## Lattice parameter a of Si7Ge (Cm) as a function of share of Si replaced by Al

This search varies the share of Si replaced by Al for Si7Ge (Cm). The target is a lattice parameter a of 12.9101 Å, give or take 0.0020 Å. The calculations use PET-OMat-S in UPET 0.3.1. The runs are limited to 0, 1.59, 2.38 and 3.57 %.

The search begins with a run at 2.38 %, which gives 12.9235 Å. The value is too high. With one point the direction is unclear. At 3.57 %, the second run gives 12.9386 Å.

By a linear estimate, the target lies at about 1.32 %. The next run is at 1.59 %, the nearest available setting. It yields 12.9113 Å. This is close enough to the target of 12.9101 Å. The search is complete.